For YSc2InN4 (P2/m), the task is to find the biaxial strain in the (001) plane at which the minimum direct gap comes to 0.614 eV, give or take 0.004 eV. The runs were done with PBEsol in VASP. One thing to be aware of is that the setting cannot be varied freely. Runs are possible at 0, +1.2, +2.4 and +3.6 % and at no other values.

Starting at +2.4 %, the value is 0.654 eV. Too high so far. To see which way the value moves, a second run was made at +3.6 %, with the result 0.612 eV. At +3.6 % the result is 0.612 eV, which is within range of 0.614 eV. So the search ends here, after two runs. By interpolation between the runs, the setting for exactly 0.614 eV is about +3.54 %.